Aim: find among 10 crystals that contain gallium one whose band gap is 2.483 eV, within 0.100 eV. Candidates are run one by one with LDA in VASP. The crystal structures had been relaxed beforehand with r2SCAN. The mean atomic mass is available for all the candidates, as follows.

```
candidate          mean atomic mass (u)
Al2Ga3As5 (Imm2)                     64
LiGaSe2 (I-42d)                      59
Ga4In3As7 (R3m)                      82
Al2Ga3P5 (Imm2)                      42
Al3GaO6 (R-3)                        25
Cr4AlGa (P4/nmm)                     51
SrTiGa2O6 (R32)                      37
Al3Ga2InN6 (P3m1)                    35
Al2Ga3N5 (Imm2)                      33
GaBP2 (P-3m1)                        36
```

Among crystals that contain gallium, a higher mean atomic mass has mostly gone with a smaller band gap in earlier results. The search uses this as a guide.

The first candidate is Al2Ga3P5, and its band gap comes out as 1.448 eV. Too low. Moving to a lower mean atomic mass, we try Al2Ga3N5 (33 u), which gives 2.479 eV. This crystal meets the target of 2.483 eV, so no further candidates need checking.